Question: at what pressure is the band gap of WS3 (P-42_1m) equal to 0.406 eV, within 0.020 eV? Method: optB88-vdW calculations with CP2K 2026.2. Keep in mind that runs can be done at 0, 0.5, 1 and 2 GPa and nowhere in between.

We start at 0 GPa and get 0.724 eV.

The first result, taken at an end of the range, was too high. That leaves settings on one side only, so we go on with 0.5 GPa, which yields 0.633 eV.

A straight line through the last two runs reaches the target at about 1.75 GPa. The nearest available setting is 2 GPa, which gives 0.398 eV.

This is within the tolerance, so the search stops here.